# Locating the biaxial strain in the (001) plane that yields a desired volume per atom for GeSnSeS (P2_1/m)

We determine the biaxial strain in the (001) plane at which GeSnSeS (P2_1/m) attains a volume per atom of 23.38 Å³ to within 0.08 Å³, using rev-vdW-DF2 in Quantum ESPRESSO. Runs can be carried out only at -2, -1, 0, +1 and +2 %, with no intermediate settings.

A first calculation at +1 % returns 24.58 Å³.

0 % is chosen next because the value is too high and stretching a crystal usually gives it more volume. This run gives 24.20 Å³.

Linear estimation from the two latest runs gives about -2.2 %. The nearest available setting is -2 %, which returns 23.43 Å³.

The result is close enough to the target of 23.38 Å³, so no further runs are needed.

The table below summarizes every run in chronological order.

```
strain (%)  volume per atom (Å³)
1                          24.58
0                          24.20
-2                         23.43
```